Runs with PBEsol in VASP 6.6.1 are to find the pressure at which the lattice parameter b of Bi2TeO6 (Cmce) is 16.31 Å, within 0.04 Å. Choice of setting is restricted to 0, 3, 6 and 9 GPa.

At 9 GPa the result is 15.86 Å. So far the value is too low. It is known that pressure usually shortens the lattice parameters, so the next run uses 6 GPa and gives 16.09 Å. A straight line through the last two runs reaches the target near 3.1 GPa. The nearest available setting is 3 GPa, which gives 16.32 Å. The target of 16.31 Å is met within tolerance, so the search stops here.